# Screening films that contain nickel by maximum atomic spin moment

Out of 10 films that contain nickel, we want one whose maximum atomic spin moment comes to 0.944 μB, with a tolerance of 0.060 μB. The maximum atomic spin moment is computed with PBE in GPAW 26.7.0, one candidate after another. We start from the density of states near the Fermi level of each candidate, which earlier calculations provide. The table shows the values.

```
candidate         crystal structure                     film  DOS within 0.2 eV of the Fermi level (states/eV per atom)
Al2FeNi3(110)                     –  12 Å, Fe at the surface                                                       0.66
NiPt(11-20)                    R-3m                    8.1 Å                                                       1.63
Co2NiIr(110)                   Pmmm                    6.3 Å                                                       1.43
CoNiCu(11-20)                  P3m1                    6.3 Å                                                       1.13
MnNiP(010)                     Pnma                    3.4 Å                                                       0.71
Fe3Ni2(001)                    Immm                    6.7 Å                                                       1.02
Mn2Fe4Ni3(10-10)                  –  10 Å, Mn at the surface                                                       1.11
Fe4Ni3Ru2(10-10)                  –  10 Å, Ru at the surface                                                       1.25
FeNi2Pt(101)                      –   8 Å, Pt at the surface                                                       0.93
Co5Ni2(111)                       –  14 Å, Ni at the surface                                                       1.22
```

Earlier results for films that contain nickel show that those with a higher density of states near the Fermi level mostly have a smaller maximum atomic spin moment. We use this to guide the choice. Our first candidate, Co2NiIr(110), gives a maximum atomic spin moment of 1.849 μB. The value is above the target, so we go to a higher density of states near the Fermi level. NiPt(11-20), with 1.63 states/eV per atom, gives 0.956 μB. This is the crystal we were looking for, so the search stops here.